I search for the biaxial strain in the (001) plane that gives SnO2 (rutile) a minimum direct gap of 0.448 eV, within 0.010 eV. The runs use PBEsol+D3(BJ) in GPAW 26.7.0. I relaxed the crystal structures beforehand with PBE, a different method from the one behind these values. Keep in mind that the setup allows -2, -1, 0, +1 and +2 % and nothing else.

The first run, at 0 %, gives 0.579 eV.

Too high so far, and one point does not show which way to move. A second run at +1 % gives 0.508 eV.

The linear estimate from the last two runs puts the target at about +1.8 %. At +2 %, the closest setting I can use, the value is 0.448 eV.

This meets the target 0.448 eV within the tolerance, so no further runs are needed.

For reference, this table collects every run from the text above, in the order in which I ran them.

| strain (%) | minimum direct gap (eV) |
|---|---|
| 0 | 0.579 |
| 1 | 0.508 |
| 2 | 0.448 |